Among 10 crystals of four elements, we seek one with a formation energy of -2.24 eV/atom (within 0.09 eV/atom). Candidates are calculated singly, with r2SCAN in VASP 6.6.1, until one meets this. Earlier calculations give the mean nearest-neighbour distance for every candidate, as set out in the following table.

```
candidate           mean nearest-neighbour distance (Å)
Sc3InB2N6 (C2)                                     1.74
Li2GaBiO4 (P-3m1)                                  1.89
MgSc2PbO6 (Imm2)                                   2.05
TiCoCu2Se4 (I-42m)                                 2.41
RbKW2O6 (Fm-3m)                                    2.14
Na4SrSeC (P-6m2)                                   2.79
Al4CuAgPt2 (Cmmm)                                  2.62
HfTi2MoO8 (Pmmm)                                   1.99
Pb6TeSe3S2 (Cm)                                    2.91
VInAg2O5 (P4mm)                                    2.05
```

Earlier results for crystals of four elements show that those with a larger mean nearest-neighbour distance mostly have a higher formation energy. This guides the choice of the next candidate.

For the first candidate, HfTi2MoO8, the formation energy comes out at -3.11 eV/atom. The result is below the target. We therefore move to a larger mean nearest-neighbour distance and take TiCoCu2Se4 (2.41 Å), which gives -0.59 eV/atom. The last two results, taken on a straight line, point to a mean nearest-neighbour distance of about 2.13 Å. We therefore take RbKW2O6, whose mean nearest-neighbour distance of 2.14 Å is nearest, and obtain -2.29 eV/atom. The result fits the target, so this is the crystal in question. In all, three runs were made.